Calculations with r2SCAN in GPAW are used to identify which of 10 crystals that contain bromine has a volume per atom of 34.3 Å³, to within 0.7 Å³. They are done one candidate at a time. The following table gives the known mean atomic mass of every candidate.

| candidate | structure | mean atomic mass (u) |
|---|---|---|
| CsCaBr3 | cubic perovskite | 83 |
| CsPbBr3 | cubic perovskite | 116 |
| KHgBr3 | cubic perovskite | 96 |
| AgBr | rock salt | 94 |
| K2CuSbBr6 | Fm-3m | 74 |
| Zn2PBr | P-6m2 | 60 |
| Y2CdP2Br2 | R3m | 73 |
| Cs2SnPbBr6 | P4/mmm | 107 |
| CsPbBrCl2 | P4/mmm | 98 |
| CsHgBr3 | cubic perovskite | 115 |

Since earlier results for crystals that contain bromine show that a higher mean atomic mass mostly comes with a larger volume per atom, the candidates are chosen with this in mind.

We begin with Cs2SnPbBr6, which gives 40.8 Å³.

This is too high, so a crystal with a lower mean atomic mass is chosen next: AgBr, with a mean atomic mass of 94 u. It gives 24.3 Å³.

From the last two results, a linear estimate places the target near a mean atomic mass of 102 u. CsPbBrCl2, with 98 u, is the nearest candidate left and gives 38.2 Å³.

A linear estimate from the last two results suggests a mean atomic mass of about 97 u. The closest remaining candidate is KHgBr3, at 96 u, which yields 34.5 Å³.

This crystal is therefore the one that was sought, and the search ends here.